Thickness of a film with (100) faces required for a target mean nearest-neighbour distance in KAuS (Cmcm)

The aim was a mean nearest-neighbour distance of 2.5838 Å for KAuS (Cmcm), with a tolerance of 0.0005 Å, reached by varying the thickness of a film with (100) faces. All runs were done in UPET at the PET-OMAD-S level. Runs were available for 6.3, 9.4, 12.5 and 15.7 Å, and only for these.

At 15.7 Å, the starting point, the result was 2.5886 Å. The value from the first run was too high. That run had used an extreme setting, so all remaining settings lay on one side of it, and 12.5 Å came next, giving 2.5883 Å. The direction was right but the target was not yet reached, so a run at 9.4 Å followed, giving 2.5841 Å. Since this met the target within the tolerance, the search was complete after three runs.